### Matching a wanted effective hole mass within crystals of space group I4/mmm

The question here is which of 13 crystals of space group I4/mmm has an effective hole mass of 3.43 mₑ, within 0.09 mₑ. We calculate the effective hole mass for one candidate at a time, using PBEsol in Quantum ESPRESSO. The candidates and their minimum direct gap, as known from earlier calculations, are these:

| candidate | minimum direct gap (eV) |
|---|---|
| Zr2Pb3O7 | 2.030 |
| Rb3Ca2Cl7 | 5.086 |
| Na2MgF4 | 5.979 |
| K3Ca2Cl7 | 4.915 |
| SrLi2Nb2O7 | 1.995 |
| Cs2AgAuCl6 | 0.527 |
| La2ZnO4 | 2.600 |
| K2HgCl2F2 | 3.303 |
| Sc3InN4 | 0.629 |
| Ag3BrCl2 | 2.233 |
| Li2SiN2 | 1.641 |
| Na3Ca2Cl7 | 3.754 |
| Ca5Te4O | 1.063 |

To choose among the candidates, we relied on a trend seen in earlier results for crystals of space group I4/mmm: a larger minimum direct gap mostly comes with a larger effective hole mass.

The search begins with Ca5Te4O. Its effective hole mass is 0.33 mₑ.

Too low, so we move to a larger minimum direct gap. The candidate Na2MgF4 has 5.979 eV and gives 3.40 mₑ.

That matches the target of 3.43 mₑ, and the search stops after two runs.